Target: an elastic constant C11 of 350.1 GPa (within 10.0 GPa) among 16 crystals that contain indium. Candidates are calculated one at a time with r2SCAN+D3(BJ) using the unnamed plane-wave code. The following values of mean nearest-neighbour distance come from earlier calculations on the candidates.

| candidate | structure | mean nearest-neighbour distance (Å) |
|---|---|---|
| InAs | zinc blende | 2.632 |
| InAgSe2 | I-42d | 2.608 |
| AlInAsP | P3m1 | 2.467 |
| ScInN2 | P3m1 | 2.112 |
| InAgS2 | I-42d | 2.489 |
| InP | zinc blende | 2.546 |
| ZnGaIn3CdO8 | R3m | 2.055 |
| YInO3 | R32 | 2.176 |
| InSbTeSe2 | R3m | 2.834 |
| GaInN2 | R-3m | 2.183 |
| In2AsP | R3m | 2.574 |
| Al3Ga2InAs6 | P31m | 2.457 |
| YSc2InN4 | I4/mmm | 2.302 |
| ScInN2 | R-3m | 2.264 |
| In4TeSeS2 | P3m1 | 2.637 |
| Al3Ga2InN6 | P31m | 1.916 |

Among crystals that contain indium, a larger mean nearest-neighbour distance has mostly gone with a lower elastic constant C11 in earlier results. The choice of the next candidate relies on this, within crystals that contain indium only.

Starting with ZnGaIn3CdO8, the calculated elastic constant C11 is 247.8 GPa.

This is too low, so a crystal with a smaller mean nearest-neighbour distance is next: Al3Ga2InN6, with 1.916 Å. It gives 353.1 GPa.

With this result the crystal meets the target of 350.1 GPa, after two runs in all.